### Matching a target effective electron mass within a set of crystals of space group Cm that contain nitrogen

Which of 9 crystals of space group Cm that contain nitrogen has an effective electron mass of 0.17 mₑ (tolerance 0.02 mₑ)? Candidates are evaluated sequentially with LDA in SIESTA. Input structures were relaxed with PBE in a separate step. The minimum direct gap of the candidates, known from previous calculations, is listed below.

| candidate | minimum direct gap (eV) |
|---|---|
| Sc2AlGaN4 | 1.4 |
| SiGeN2O | 3.4 |
| Sc2AlInN4 | 1.5 |
| YAlIn2N4 | 0.9 |
| Y2GaBN4 | 0.5 |
| Al2GaBN4 | 3.3 |
| YSc2AlN4 | 1.2 |
| ScIn5N6 | 0.4 |
| YAlGaN3 | 2.4 |

Previous results for crystals of space group Cm that contain nitrogen establish a tendency for the effective electron mass to be larger where the minimum direct gap is larger. The search makes use of this.

For Sc2AlInN4, the first candidate, the calculated effective electron mass is 0.51 mₑ. The next candidate, ScIn5N6, has a smaller minimum direct gap of 0.4 eV, chosen because the last result was too high. Its result is 0.08 mₑ. Assuming a straight line through the last two results, the target lies at a minimum direct gap of about 0.6 eV. Y2GaBN4 (0.5 eV) is closest and yields 0.34 mₑ. The search concludes with a negative result. From the values obtained and the guiding rule, the minimum direct gap of the sought crystal is bounded by 0.4 eV and 0.5 eV. No untried candidate falls between these bounds. The closest result, 0.08 mₑ, was obtained for ScIn5N6, after three runs in total.